At which strain along [010] under uniaxial stress does HfSi4GeN8 (Pm) attain a volume per atom of 11.855 Å³, within 0.008 Å³? The question was addressed by a series of PBEsol calculations in Quantum ESPRESSO. Only the settings 0, +0.75, +1.5 and +2.25 % can be used for the runs.

The first setting tested was +2.25 %, giving 11.907 Å³. As the result is too high and stretching a crystal usually gives it more volume, the search was moved accordingly. With +0.75 %, 11.806 Å³ was obtained. From a straight line through the last two points, the target is expected at approximately +1.48 %, so the nearest available setting, +1.5 %, was used next, giving 11.857 Å³. The required value of 11.855 Å³ is reproduced within the tolerance. No further settings were tried.